## Finding the share of Sb replaced by As that sets the mean nearest-neighbour distance of BaMg2Sb2 (P-3m1)

The aim is to find the share of Sb replaced by As at which BaMg2Sb2 (P-3m1) has a mean nearest-neighbour distance of 2.8618 Å within 0.0090 Å, using LDA calculations in Quantum ESPRESSO. Runs are available only at 0, 25, 50, 75 and 100 %.

The first run, at 75 %, gives 2.8052 Å. The result is below the target. To learn the direction, a run at 100 % follows, which gives 2.7941 Å. Reversing direction, the run at 50 % gives 2.8438 Å. A linear estimate from the last two runs puts the target near 32 %. The closest setting available is 25 %, and it yields 2.8867 Å. Neither 25 % nor 50 % gives a result within the tolerance, although the target of 2.8618 Å falls between them. These are neighbouring settings, so no other choice remains. The closest result is 2.8438 Å, for 50 %, and a straight line between the two points reaches the target at about 40 %.